This search goes through 9 films that contain chlorine until one reaches an electron affinity of 1.8 eV within 0.1 eV. Calculations use HSE06 in Quantum ESPRESSO, one candidate at a time. Structures come from an earlier relaxation with PBEsol.

Known values of band gap from earlier calculations are collected here for all candidates.

```
candidate       crystal structure                    film  band gap (eV)
CsCl(001)               rock salt                   3.4 Å            5.5
KClO3(010)                      –  11 Å, O at the surface            6.9
Ba2ICl3(001)                    –   9 Å, I at the surface            5.5
K2SCl2O5(010)                   –  11 Å, S at the surface            4.7
BaCl2(001)                      –  9 Å, Cl at the surface            6.5
Li2BrCl(11-20)                  –  8 Å, Cl at the surface            6.4
NaCl(110)               rock salt                  11.9 Å            5.6
Ba2Cl3F(001)                    –   9 Å, F at the surface            6.0
RbCl(001)               rock salt                  13.1 Å            6.0
```

Earlier results for films that contain chlorine show that those with a larger band gap mostly have a smaller electron affinity. This guides the choice of the next candidate. For KClO3(010), the first candidate, the calculated electron affinity is 0.9 eV. Since the value is too low, we choose NaCl(110), whose band gap is smaller at 5.6 eV. The result is 1.6 eV. Below the target, so the search turns to a smaller band gap. Ba2ICl3(001), at 5.5 eV, yields 1.8 eV. With this result, the sought crystal is found and the search is complete.